## Finding the share of Ti replaced by Hf that gives Y4Ti3SnO14 (R-3m) its wanted lattice parameter a

We ask at which share of Ti replaced by Hf the lattice parameter a of Y4Ti3SnO14 (R-3m) reaches 7.327 Å, within 0.008 Å, and answer this with calculations using MACE-MPA-0 in MACE. We restrict the runs to 0, 33.3, 66.7 and 100 %, and no intermediate settings are computed.

The first run, at 0 %, gives 7.265 Å. With the first run at the edge of the range and its value too low, every remaining candidate lies on one side. The search turns to 33.3 % and obtains 7.322 Å. This meets the target of 7.327 Å within the tolerance, so no further runs are needed.